The question is which thickness of a film with (0001) faces gives LiTaO3 (R-3) an electron affinity of 2.274 eV, with a tolerance of 0.006 eV. Runs with PBE in VASP settle it. Our calculations admit no settings other than 4.8, 9.7, 14.5 and 19.3 Å.

The first run, at 19.3 Å, gives 2.309 eV. An extreme setting starts the search, and its result exceeds the target. This leaves candidates on one side only. Among them, 14.5 Å comes next and gives 2.292 eV.

The last step goes the right way but not far enough, so we move on to 4.8 Å. It gives 2.196 eV. The results at 4.8 Å and 14.5 Å bracket the target. We therefore calculate at 9.7 Å, between them, and find 2.272 eV. The result is close enough to the target of 2.274 eV, so no further run is needed.

The following table lists every run described above, in the order in which it was made.

```
thickness (Å)  electron affinity (eV)
19.3                            2.309
14.5                            2.292
4.8                             2.196
9.7                             2.272
```